We determine, with r2SCAN in the unnamed plane-wave code, the pressure at which Au (fcc) attains an electron mean free path at 300 K of 40.1 nm to within 0.5 nm. The accessible settings are restricted to 0, 2, 4 and 8 GPa.

The first run, at 0 GPa, gives 30.6 nm. The opening run at an extreme setting came out too low, which leaves settings on one side only. At 4 GPa, the value is 35.7 nm. The last two results, joined by a straight line, meet the target near 7.5 GPa. At 8 GPa, the closest available setting, the value is 40.3 nm. This is within tolerance, and the search ends.